# Searching point defects in crystals that contain strontium for a target maximum gap near the Fermi level

Which of 14 point defects in crystals that contain strontium has a maximum gap near the Fermi level of 0.56 eV, within 0.08 eV? The maximum gap near the Fermi level is calculated for one candidate at a time. The calculations use PBE in Quantum ESPRESSO 7.5.

We start from known values. Earlier calculations give the change in volume per atom of all candidates, listed here.

```
candidate,crystal structure,defect,change in volume (%)
BaSrTi2O6,I4mm,4.17% As,13.0
BaSrHfTiO6,F-43m,"F-doped, cell of 40 atoms",0.7
Sr2TiSnO6,I4/m,"Ag-doped, cell of 40 atoms",-0.3
BaSr2Ti3O9,P-3m1,"F-doped, cell of 30 atoms",1.2
SrTi2PbO6,Pmm2,8.33% N,1.1
SrTe,rock salt,"I-doped, cell of 32 atoms",-0.3
Ba2SrTi3O9,Pm,5.56% N,1.8
SrAg4PbO4,C2,"Cl-doped, cell of 30 atoms",5.8
SrTiO3,Imma,8.33% F,1.3
Sr2ZrTiO6,I4/m,"Sc-doped, cell of 40 atoms",1.8
Cs2SrV4O12,P4/mmm,4.17% F,0.6
SrS,rock salt,"Na-doped, cell of 32 atoms",-0.4
SrGePbO4,P2_12_12_1,"F-doped, cell of 28 atoms",1.6
SrCu2O2,I4_1/amd,12.5% N,0.7
```

Among point defects in crystals that contain strontium, a larger change in volume per atom mostly goes with a smaller maximum gap near the Fermi level. Earlier results show this. We use it to pick the next candidate. The first calculation is for Na-doped SrS. It gives a maximum gap near the Fermi level of 2.65 eV. That is too high. So the next crystal should have a larger change in volume per atom. The choice is Cl-doped SrAg4PbO4, with a change in volume per atom of 5.8 %. It gives 1.49 eV. Too high. The next candidate needs a larger change in volume per atom. That is BaSrTi2O6 with 4.17% As, at 13.0 %. Its result is 0.60 eV. This meets the target. The crystal is BaSrTi2O6 with 4.17% As, with 0.60 eV.